The thickness of a film with (100) faces at which KAlF4 (I-4m2) attains a prescribed electron affinity

The question is at which thickness of a film with (100) faces the electron affinity of KAlF4 (I-4m2) reaches 2.70 eV, within 0.01 eV. It is answered by calculations with PW91 in SIESTA. The structures used here are those obtained earlier by relaxation with PBE. At settings other than 7.3, 11, 14.6 and 18.3 Å, no runs could be done.

The calculation at 18.3 Å serves as a starting point and gives 2.73 eV. At the outermost setting the first result exceeds the target. The remaining candidates all lie on one side of it, so 14.6 Å follows, with the result 2.70 eV. The deviation from the target is now within the tolerance, and the search is concluded.